Screening of elemental crystals for a target minimum direct gap

Among 10 elemental crystals, a crystal with a minimum direct gap of 2.61 eV ± 0.20 eV is sought. Candidates are calculated one by one with optB86b-vdW in VASP 6.6.1. Earlier calculations give the following values of the volume per atom for the candidates.

```
candidate      volume per atom (Å³)
Si (C2/m)                      21.1
Si (diamond)                   20.3
C (diamond)                     5.7
Ne (fcc)                       18.2
Si (Cmcm)                      21.8
S (P3_221)                     23.8
Se (P3_221)                    25.2
B (R-3m)                        7.2
Si (I-43m)                     22.3
Si (P6_3/mmc)                  20.3
```

The selection uses a trend seen in earlier results for elemental crystals: a larger volume per atom mostly comes with a smaller minimum direct gap.

Starting with Si (I-43m) gives 1.39 eV.

Too low. Moving to a smaller volume per atom, Si (diamond) (20.3 Å³) is calculated next and gives 2.58 eV.

This meets the target within the tolerance, and the search among the crystals ends here.